Among 10 crystals of three elements, one is sought whose minimum direct gap lies within 0.100 eV of 1.597 eV. Each candidate is calculated in turn with PBE+D3 in CP2K 2026.2.

The table below lists the volume per atom of each candidate, taken from earlier calculations.

```
candidate        volume per atom (Å³)
AlGa2As3 (Imm2)                  23.3
AlNO4 (P2_1)                     11.2
Bi2S2O (P4/nmm)                  22.3
GaInSe2 (R3m)                    27.5
BiSbO4 (Cmmm)                    14.9
SrCO3 (Pnma)                     13.4
Ba2In2O5 (Ima2)                  17.8
Mg3Zn4O7 (R3m)                   12.3
GaInS2 (R3m)                     24.2
Sr2In2O5 (Ima2)                  16.2
```

The choice is guided by earlier results for crystals of three elements: in most of them, a larger volume per atom is accompanied by a smaller minimum direct gap. Candidate 1: GaInSe2. Result: 0.239 eV. The result falls short of the target. The next candidate therefore has a smaller volume per atom: AlGa2As3 (23.3 Å³), which gives 0.762 eV. On a linear estimate the target corresponds to a volume per atom of about 16.6 Å³. Among those left, Sr2In2O5 lies closest with 16.2 Å³. Its result is 0.946 eV. This is too low, so a crystal with a smaller volume per atom is taken next: SrCO3, with 13.4 Å³. It gives 4.465 eV. The last two results, taken on a straight line, point to a volume per atom of about 15.7 Å³. The next candidate is therefore BiSbO4 (14.9 Å³), giving 1.527 eV. The crystal sought has thus been found, and the search is complete.